The task is to find the strain along [100] under uniaxial stress at which Ti2CN (P4/mmm) has a volume per atom of 9.72 Å³, to within 0.01 Å³. The calculations use r2SCAN in the unnamed code. Keep in mind that runs are possible only at -1, 0, +1 and +2 %.

We start at 0 % and obtain 9.78 Å³. So far the result is too high. We know that stretching a crystal usually gives it more volume, and this tells us which side to move to. The next setting is -1 %, and it gives 9.72 Å³. That is within the tolerance, and the search ends here.